This section searches for the share of Mg replaced by Cd at which MgZnSeS (P3m1) has a density of 4.7 g/cm³, within 0.1 g/cm³. The runs use PET-OMAD-S in UPET 0.3.1. No values are stored for settings other than 0, 33.3, 66.7 and 100 %.

A first calculation at 0 % yields 3.7 g/cm³. With the first run at an extreme setting and a result below the target, there is no room to go further out. The search continues with 66.7 % and obtains 4.7 g/cm³. This is within the tolerance, so the search ends here.